For Hf (hcp), we look for the isotropic strain that brings the pressure to -2.2 GPa, to within 0.5 GPa, using PBEsol calculations in the unnamed code. Runs can be done only at -1.98, +0.74, +1.18, +3.6, +5.08 and +5.25 %, and at no other settings.

We start at +5.25 %, which gives -13.3 GPa.

+5.08 % comes next, because the value is too low and compressing the lattice raises the pressure. This run gives -13.0 GPa.

The last two runs, joined by a straight line, suggest about -1.04 %. At -1.98 %, the nearest setting on offer, the result is 7.5 GPa.

By a linear estimate from the last two points, the target sits at about +1.36 %. The run at +1.18 %, the closest available, gives -3.7 GPa.

A straight line through the last two runs reaches the target at about +0.76 %. The nearest available setting is +0.74 %, which gives -2.4 GPa.

At +0.74 % the result is -2.4 GPa, which meets the target of -2.2 GPa. That took five runs.

The table below lists every run described above, in the order in which it was made.

| strain (%) | pressure (GPa) |
|---|---|
| 5.25 | -13.3 |
| 5.08 | -13.0 |
| -1.98 | 7.5 |
| 1.18 | -3.7 |
| 0.74 | -2.4 |